Which of the 12 crystals that contain titanium reaches a bulk modulus of 102.58 GPa, within 7.00 GPa? To answer this, PET-OMAD-S calculations in UPET are run for one candidate at a time.

From earlier calculations, the formation energies of the candidates are as follows.

\begin{tabular}{lrr}
\hline
candidate & structure & formation energy (eV/atom) \\
\hline
HfTiB2 & R-3m & -0.3618 \\
Ti2PN & R-3m & -1.4772 \\
Ti3Ta2Nb2N7 & R3m & -1.4990 \\
TiAlWSn3 & Cc & -0.0400 \\
Sc2TiB6 & R-3m & -0.9707 \\
Ti2Zn3Rh3 & Fmmm & -0.5425 \\
TiGa2Ag & P4/mmm & -0.3262 \\
Ti2Al5W & Pmm2 & -0.2723 \\
Ti3CN2 & C2/c & -1.6674 \\
TiTaNbC3 & I4mm & -0.7971 \\
Ti4NbN5 & R-3m & -1.8102 \\
Ti2TaSi6 & C222 & -0.6363 \\
\hline
\end{tabular}

For crystals that contain titanium, earlier results point to a link: a higher formation energy usually comes with a lower bulk modulus. The search uses this as a guide. First in line is Ti3Ta2Nb2N7, whose bulk modulus is 284.58 GPa. Too high. Next comes TiAlWSn3, whose formation energy is higher, at -0.0400 eV/atom, and its result is 104.50 GPa. That value lies close enough to 102.58 GPa, and this crystal ends the search after two runs.